A wanted maximum zone-centre phonon frequency without LO shift within a set of crystals of three elements

We have 12 crystals of three elements and want one with a maximum zone-centre phonon frequency without LO shift of 340.98 cm⁻¹, give or take 30.00 cm⁻¹. The maximum zone-centre phonon frequency without LO shift is calculated with PBEsol, using the unnamed plane-wave code, for one crystal at a time.

We do know one thing in advance: the mean atomic mass of each candidate, listed below.

| candidate | mean atomic mass (u) |
|---|---|
| V2FeW (Heusler) | 85 |
| Ge3CO8 (C2) | 30 |
| Si3GeO8 (C2) | 24 |
| NbSbO4 (Pnna) | 46 |
| Ni2SbBr (P-4m2) | 80 |
| TiPdSi2 (Pmc2_1) | 53 |
| CsCdBr3 (P6_3/mmc) | 97 |
| AgPbAs (P4_2/mmc) | 130 |
| LiYS2 (I-42d) | 40 |
| MgNbMo2 (P2/m) | 77 |
| LuYO3 (R3c) | 62 |
| SrHfO3 (cubic perovskite) | 63 |

We can use what is known about crystals of three elements. In earlier results, those with a higher mean atomic mass mostly had a lower maximum zone-centre phonon frequency without LO shift, and we choose the next candidate accordingly.

1. The search starts at LuYO3, and the maximum zone-centre phonon frequency without LO shift we obtain is 597.22 cm⁻¹.
2. To bring the result down, we pick a crystal with a higher mean atomic mass, namely V2FeW at 85 u. The calculation gives 273.79 cm⁻¹.
3. A straight line through the last two results puts the target at a mean atomic mass of about 80 u. Of the candidates left, Ni2SbBr comes nearest, with 80 u, and it gives 275.99 cm⁻¹.
4. To bring the result up, we pick a crystal with a lower mean atomic mass, namely MgNbMo2 at 77 u. The calculation gives 352.17 cm⁻¹.

This crystal meets the target of 340.98 cm⁻¹ within the tolerance, so it is the one we were looking for. The search took four runs.